## Finding the strain along [100] under uniaxial stress that gives ScTaO4 (I-4m2) a wanted volume per atom

We want to find the strain along [100] under uniaxial stress at which the volume per atom of ScTaO4 (I-4m2) reaches 13.066 Å³, within 0.010 Å³. To answer this, we run calculations with AM05 in SIESTA. Our runs are limited to the settings -3, -1.5, 0, +1.5 and +3 %.

At 0 %, our first run yields 13.111 Å³. So far the result is too high. We know that stretching a crystal usually gives it more volume. This points to -3 %, which yields 13.009 Å³. From a linear estimate based on the last two runs, we expect the target near -1.3 %. We run at -1.5 %, the closest available setting, and obtain 13.060 Å³. The result falls within the tolerance, so no further run is needed.